Calculations with MS2 in VASP 6.6.1 are used to identify which of 8 crystals that contain tin reaches a maximum zone-centre phonon frequency without LO shift of 222.6 cm⁻¹, within 30.0 cm⁻¹. The candidates are treated one at a time.

Each candidate's volume per atom is known from earlier work of this kind and is shown in the following table.

```
candidate     structure  volume per atom (Å³)
Mg2Sn      antifluorite                 25.83
SnO2             rutile                 12.12
GeSn        zinc blende                 28.63
SnPbSe2            R-3m                 27.58
SnPbTe2            R-3m                 32.17
HfSnO4             Cmmm                 12.26
SnSe          rock salt                 26.64
GeSnO4             Cmmm                 10.82
```

Among crystals that contain tin, previous calculations indicate that a larger volume per atom usually goes with a lower maximum zone-centre phonon frequency without LO shift. This trend informs which candidate to examine next.

1. Calculated first, SnO2 has a maximum zone-centre phonon frequency without LO shift of 761.1 cm⁻¹.
2. The last result lies above the target, which points to a crystal with a larger volume per atom. SnSe, at 26.64 Å³, produces 69.0 cm⁻¹.
3. Linear estimation gives a volume per atom of about 23.42 Å³ for the target. Among the candidates left, Mg2Sn lies nearest at 25.83 Å³, and its result is 213.9 cm⁻¹.

This is the crystal the search was meant to find, and it took three runs to reach it.